Objective: find the pressure at which the band gap of Ba2PbO4 (I4/mmm) reaches 1.84 eV within 0.03 eV. Each run is an r2SCAN calculation in VASP. Atomic positions and cell parameters were taken from a preceding PBE relaxation. Runs are available only at the following settings: 0, 5, 10, 15 and 20 GPa.

Starting at 0 GPa, the result is 1.52 eV. The initial run, at the outermost available setting, gave a value that is too low. One side of the range is left. 10 GPa is tried next and yields 1.85 eV. The search is terminated: the tolerance is satisfied after two runs.